Calculations with PBE+D3(BJ) in GPAW 26.7.0 are used to find, among 14 point defects in crystals that contain sulfur, one whose change in volume per atom equals −2.2 % within 0.2 %. One candidate is calculated at a time.

Values of distance to the site's neighbours from earlier calculations are available for all candidates and are shown here.

| candidate | crystal structure | defect | mean distance to neighbours (Å) |
|---|---|---|---|
| Al4TeSeS2 | P3m1 | I-doped, +1.5% biaxial strain in the (0001) plane, cell of 32 atoms | 2.870 |
| Mo4TeS7 | Pm | 25% Fe | 2.401 |
| GeSn4Se5S5 | P3m1 | 25% Bi | 2.831 |
| W2TeS3 | P3m1 | Br-doped, cell of 24 atoms | 2.651 |
| HfSn4S10 | P-3m1 | 10% Sb | 3.046 |
| HfSeS | Cm | 16.7% N | 2.056 |
| Sn3Se5S | P3m1 | Cl-doped, cell of 36 atoms | 2.804 |
| ZrHfSeS3 | P3m1 | As-doped, cell of 24 atoms | 2.689 |
| TiSnSeS3 | P3m1 | Te-doped, cell of 24 atoms | 2.798 |
| Pt2Se3S | P3m1 | 16.7% I | 2.781 |
| PdPtTe2S2 | Pm | Br-doped, cell of 24 atoms | 2.607 |
| ZrSeS | C2/m | 25% N | 2.053 |
| Sn2SeS3 | Cm | Nb-doped, cell of 24 atoms | 2.502 |
| TaW3S8 | P-6m2 | 12.5% Sb | 2.904 |

The choice of candidate is guided by earlier results for point defects in crystals that contain sulfur: where the distance to the site's neighbours is larger, the change in volume per atom is mostly larger as well.

HfSeS with 16.7% N is taken first. Its change in volume per atom comes out as −2.9 %.

This result is too low. A crystal with a larger distance to the site's neighbours is therefore next. This is Mo4TeS7 with 25% Fe, with a distance to the site's neighbours of 2.401 Å. It gives −2.1 %.

Mo4TeS7 with 25% Fe gives −2.1 %, which meets the target of −2.2 %, after two runs.